Calculations at the PBEsol level in Quantum ESPRESSO are used here to find at which strain along [0001] under uniaxial stress the density of Cd2TeSe (R-3m) equals 7.19 g/cm³, within 0.01 g/cm³. For now, the runs are limited to the settings -1.2, 0, +1.2 and +2.4 %.

The search begins at 0 %, which gives 7.25 g/cm³. So far the result is too high. It is known that stretching a crystal usually lowers its density. Following this, the search moves to +1.2 % and obtains 7.22 g/cm³.

From the last two runs, a straight line puts the target at about +2.4 %. Closest to that is +2.4 %, with a result of 7.19 g/cm³. Here the result falls within the tolerance around the target 7.19 g/cm³, and the search ends.

For reference, all runs carried out so far are collected here in the order they were made.

| strain (%) | density (g/cm³) |
|---|---|
| 0 | 7.25 |
| 1.2 | 7.22 |
| 2.4 | 7.19 |